The workflow calculates the band gap of 11 crystals of space group P6_3/mmc that contain oxygen, one at a time. It stops when a result lies within 0.08 eV of 0.80 eV. The calculations use LDA in Quantum ESPRESSO. The calculations start from structures that had already been relaxed with r2SCAN.

Each candidate's mean atomic mass is available before the search starts. The values are as follows.

| candidate | mean atomic mass (u) |
|---|---|
| SnO2 | 50.24 |
| ScZn4AlO7 | 34.27 |
| BaPdO3 | 58.35 |
| ScAlCd4O7 | 48.74 |
| SiO2 | 20.03 |
| ScInCd2O5 | 51.62 |
| YInCd2O5 | 56.50 |
| LiO | 11.47 |
| CuScO2 | 35.12 |
| AlInCd2O5 | 49.62 |
| AlCuO2 | 30.63 |

For crystals of space group P6_3/mmc that contain oxygen, earlier results show a trend. Where the mean atomic mass is higher, the band gap is mostly smaller. The choice of candidates follows this trend.

1. The search begins with CuScO2, which gives a band gap of 2.30 eV.
2. The target is lower than this result. The next choice is ScInCd2O5, whose mean atomic mass is higher, at 51.62 u. It gives 0.83 eV.

The target of 0.80 eV is met by this crystal. The search stops after two runs.